For GaInSeS (single layer), the biaxial strain in its plane is sought at which the mean nearest-neighbour distance comes to 2.5077 Å, with a tolerance of 0.0010 Å. Each run is an r2SCAN calculation in GPAW. Calculations are available only at -1, -0.5, 0, +0.5 and +1 %.

The search starts at 0 %, where the result is 2.5028 Å. So far the value is too low. It is known that stretching a crystal usually moves its atoms apart. The next run accordingly used +0.5 % and obtained 2.5078 Å. With this result inside the tolerance, the search is complete. By interpolation between the runs, the setting for exactly 2.5077 Å is about +0.490 %.